The search here runs through 11 crystals of three elements, looking for a band gap of 2.584 eV within 0.100 eV. Each candidate is calculated in turn with revPBE+D3, using SIESTA 5.4.2.

Earlier calculations already give the formation energy of each candidate, as the table shows.

| candidate | formation energy (eV/atom) |
|---|---|
| BiSb3Se6 (R3m) | −0.3218 |
| In4GeO8 (C2/m) | −1.5110 |
| Al3GaO6 (Cm) | −2.6822 |
| MgHgI4 (P2_1/m) | −1.0132 |
| GaIn2Sb3 (I-4m2) | −0.1542 |
| GaIn2As3 (I-4m2) | −0.3000 |
| Al2SbP (Cm) | −0.3737 |
| Hg3SeS2 (Imm2) | −0.2463 |
| Al5SbP4 (I-4) | −0.5423 |
| Al5BiP4 (I-4) | −0.4765 |
| Cd3SeS2 (Imm2) | −0.6973 |

Guided by earlier results for crystals of three elements, the search relies on the finding that those with a higher formation energy mostly show a smaller band gap.

First up is GaIn2As3, with a result of 0.000 eV. Since the value is below the target, In4GeO8 follows, its formation energy of −1.5110 eV/atom being lower. It returns 0.833 eV. To bring the value up, a crystal with a lower formation energy is chosen: Al3GaO6, at −2.6822 eV/atom. It gives 3.650 eV. After three runs, the search ends without a match. Judging by the results so far and the rule that steered the search, the crystal being sought should have a formation energy between −2.6822 eV/atom and −1.5110 eV/atom, yet none of the untried candidates falls in that range. The nearest result came from Al3GaO6, at 3.650 eV.